# The biaxial strain in the (0001) plane at which ZnO (wurtzite) attains a prescribed strain normal to the plane

Calculations with PBEsol, carried out in Quantum ESPRESSO 7.5, are used to find the biaxial strain in the (0001) plane at which ZnO (wurtzite) has a strain normal to the plane of -1.541 %, to within 0.200 %. At settings other than -1.5, -0.75, +0.75 and +1.5 %, no runs could be done.

The first run, at -1.5 %, gives 1.510 %. The current result is too high, and a crystal that is stretched in a plane usually gets thinner across it. This fixes the side on which the next setting is chosen. At -0.75 % the calculation gives 0.756 %. A linear estimate from the last two results places the target near +1.53 %. The run is made at +1.5 %, the closest available setting, and yields -1.588 %. This result is close enough to the target of -1.541 %, so the search stops here, after three runs in total.